# Search for the biaxial strain in the (0001) plane that sets the density of WTeO6 (R-3)

For WTeO6 (R-3), the biaxial strain in the (0001) plane is sought at which the density equals 6.317 g/cm³ to within 0.010 g/cm³. Each run uses PBE in VASP 6.6.1. Calculations are available only at 0, +1, +2 and +3 %.

At 0 %, the first run yields 6.616 g/cm³.
Given that stretching a crystal usually lowers its density and that the present value is too high, the next run uses +2 %. Its result is 6.416 g/cm³.
A linear estimate from the last two runs places the target near +3.0 %. The closest setting that can be run is +3 %, and it gives 6.319 g/cm³.
With this result inside the tolerance, the search is complete after three runs.